Using PBEsol in Quantum ESPRESSO, the minimum direct gap of 10 crystals of space group Cmc2_1 is calculated one candidate at a time until one lies within 0.090 eV of 0.804 eV.

Earlier calculations give the volume per atom for every candidate, as shown in the following table.

| candidate | volume per atom (Å³) |
|---|---|
| Cs2Se3 | 35.68 |
| Ti2SN2 | 17.65 |
| BaCa2As2 | 30.15 |
| Cs2S3 | 32.91 |
| Pb3IF5 | 19.71 |
| Si3N2O3 | 9.07 |
| Cs2Te3 | 42.20 |
| Ti2N2O | 16.24 |
| Ti2SeN2 | 18.19 |
| Ba2InSbSe5 | 29.23 |

For crystals of space group Cmc2_1, earlier results indicate that the minimum direct gap is mostly smaller where the volume per atom is larger. The choice of candidates follows this.

The search begins with Ti2SN2. Its minimum direct gap is 1.397 eV. Being above the target, this calls for a larger volume per atom. Pb3IF5, at 19.71 Å³, gives 3.582 eV. Pb3IF5 does not follow the expected trend: its result moved away from the target. Other factors besides the volume per atom matter, and further candidates are calculated. Being above the target, this calls for a larger volume per atom. Cs2Te3, at 42.20 Å³, gives 0.478 eV. This lies below the target. With its smaller volume per atom of 35.68 Å³, Cs2Se3 is calculated next and gives 0.851 eV. The crystal matches the target value 0.804 eV within the tolerance, which ends the search.